## Screening mean nearest-neighbour distances of crystals that contain copper

This entry looks for a mean nearest-neighbour distance of 1.95 Å, to within 0.03 Å, among 11 crystals that contain copper, calculating one candidate at a time with PBEsol in SIESTA.

Below, each candidate with its mean atomic mass, which is known beforehand.

| candidate | structure | mean atomic mass (u) |
|---|---|---|
| SrCuSO | Pmmm | 50 |
| ZrCu | P4/nmm | 77 |
| CuSn4 | Ccce | 108 |
| Li2NiCuO4 | I-4m2 | 25 |
| Ga2CuAuO4 | P-6m2 | 58 |
| Cu5Mo | R-3c | 69 |
| Cu2AgSb | F-43m | 89 |
| KTiCuN2 | P-4m2 | 36 |
| AlCu2 | Cmcm | 51 |
| Cs2TiCu2Se4 | P4_2/mcm | 84 |
| Cu3Au3Sn2 | Pmm2 | 127 |

Within crystals that contain copper, earlier results mostly pair a higher mean atomic mass with a larger mean nearest-neighbour distance. The selection follows this. First candidate: SrCuSO, with a mean nearest-neighbour distance of 2.32 Å. With the value too high, Li2NiCuO4 comes next for its lower mean atomic mass of 25 u, and it gives 1.92 Å. Close enough to 1.95 Å. This crystal is the one, found after two runs.